The target was an in-plane stress of -2.09 GPa for La2Pd3Pt3 (P-4m2), within 0.40 GPa, reached by varying the biaxial strain in the (100) plane. The calculations used LDA in VASP. Runs were possible only at -2, -1, +1 and +2 %.

The first run, at -2 %, gave -4.26 GPa.

It is known that more stretching needs more tensile stress. Because the current value was too low, -1 % was chosen next. It gave -1.99 GPa. This was within the tolerance, and the search for -2.09 GPa ended after two runs.